Using FLEUR with PBEsol, we locate the strain along [001] under uniaxial stress at which InNi2Sb (Pmn2_1) reaches a density of states near the Fermi level of 0.481 states/eV per atom to within 0.005 states/eV per atom. The available settings are limited to -4.5, -3, -1.5 and 0 %.

We start at 0 % and obtain 0.388 states/eV per atom. Because the first run already sits at the end of the available range and its result is too low, the search continues on the one remaining side with -3 %, which yields 0.453 states/eV per atom. From a straight line through the two most recent runs, the target lies at roughly -4.3 %. At -4.5 %, the closest available setting, we find 0.483 states/eV per atom. This value is within the tolerance, which ends the search.